TaMoC2 (P4/mmm) with the strain along [110] under uniaxial stress varied to match a required volume per atom

Using PBE in VASP, we searched for the strain along [110] under uniaxial stress at which the volume per atom of TaMoC2 (P4/mmm) equalled 10.94 Å³ within 0.02 Å³. Runs could be carried out only at -2, -1, 0, +1 and +2 %, so the search was restricted to these settings.

The first run, at -1 %, gave 10.77 Å³. Given a value that was too low, and given that stretching a crystal usually gives it more volume, the search moved to 0 %. The calculation returned 10.84 Å³.

From the last two runs, a linear estimate put the target at about +1.4 %. The nearest setting we could use was +1 %. It gave 10.91 Å³. That step moved in the right direction but fell short, so we went on to +2 % and obtained 10.99 Å³. Between +1 % and +2 % there were no further settings to try. The target, 10.94 Å³, lay between their results, and both missed it by more than the tolerance. The closest result was 10.91 Å³, from +1 %. A linear interpolation reached the target at about +1.4 %.